The question was which of 10 crystals that contain zinc has an effective electron mass of 1.071 mₑ, within 0.010 mₑ. I calculated the effective electron mass one candidate at a time with r2SCAN in the unnamed code.

For each candidate, the band gap is known from previous calculations:

| candidate | structure | band gap (eV) |
|---|---|---|
| MgZnH3F | Amm2 | 2.078 |
| ZnTe2O5 | Pbcn | 2.717 |
| Mg2ZnHgTe3S | Cm | 1.455 |
| Zn3GaInO6 | R3m | 1.557 |
| Zn4AlInO7 | P6_3/mmc | 1.785 |
| ZnCdHgSe3 | Imm2 | 0.530 |
| ZnCr2S4 | spinel | 0.934 |
| ZnCd3Te4 | P3m1 | 1.178 |
| ZnCd4Te3Se2 | R3m | 0.724 |
| ZnCd5Te4Se2 | P3m1 | 0.753 |

The guide here was a trend from earlier results for crystals that contain zinc, in which a larger band gap mostly comes with a larger effective electron mass.

Starting with ZnCd3Te4, I got an effective electron mass of 0.101 mₑ.

That is too low, so the next candidate needed a larger band gap: ZnTe2O5, with 2.717 eV. It gave 1.065 mₑ.

That matches the target of 1.071 mₑ, so the search among the crystals ended here after two runs.